The task: among 14 crystals of three elements, find one whose mean nearest-neighbour distance is 1.8958 Å, within 0.0400 Å. We run LDA in GPAW for one crystal at a time. The table below gives the known mean atomic mass of each candidate.

| candidate | structure | mean atomic mass (u) |
|---|---|---|
| MnCrAl2 | Heusler | 40.22 |
| Nb2W2Mo | C2/m | 129.89 |
| Sn3SeS2 | P-3m1 | 83.20 |
| OsAsP | P2/m | 98.71 |
| GeBi2S4 | I-4m2 | 88.40 |
| TiIrSb | half-Heusler | 120.62 |
| Ca3CdHg2 | P-3m1 | 105.64 |
| AlBN2 | P-6m2 | 16.45 |
| AlGa3O6 | R3 | 33.21 |
| CaTaO3 | cubic perovskite | 53.80 |
| MgPb3Se4 | Pm-3m | 120.22 |
| TlCu2Se2 | I4/mmm | 97.88 |
| NbCoSi | P-62m | 59.97 |
| Al2GaAs3 | I-4m2 | 58.08 |

Earlier results for crystals of three elements show that those with a higher mean atomic mass mostly have a larger mean nearest-neighbour distance. We use this to guide the choice. We start with TlCu2Se2. The result is 2.5886 Å. The result is too high. We move to a lower mean atomic mass and take AlGa3O6 (33.21 u). It gives 1.9095 Å. So the search ends here, after two runs. This is the crystal we wanted.